Runs with r2SCAN in the unnamed plane-wave code are used to find the pressure at which Sn2TeS (P4/mmm) reaches a volume per atom of 27.566 Å³. A deviation of up to 0.060 Å³ is accepted. The settings available for runs are 0, 0.5, 1 and 2 GPa, and no others.

First run: at 0 GPa, the value is 28.720 Å³. So far the result is too high. Since pressure lowers the volume per atom, the next run uses 1 GPa. The result is 28.152 Å³. A straight line through the two latest points suggests 2.03 GPa. Running at 2 GPa, as close as the settings allow, gives 27.578 Å³. This is within the tolerance of the target, 27.566 Å³. The search ends here, after three runs.